At which pressure does H11C16N3 (P-1) have a minimum direct gap of 2.421 eV? A deviation of up to 0.020 eV is accepted. The search uses HSE06+D3 calculations run in VASP. Runs are possible only at the following settings: 0, 1, 2, 3 and 4 GPa.

The first setting is 0 GPa. It yields 2.649 eV. Step one took the extreme setting. The value came out too high. This leaves settings on a single side. 1 GPa is chosen next. The result is 2.523 eV.

A linear estimate from the last two runs gives about 1.8 GPa. The closest setting available is 2 GPa. The run there gives 2.410 eV. The target of 2.421 eV is met within the tolerance. The search stops here.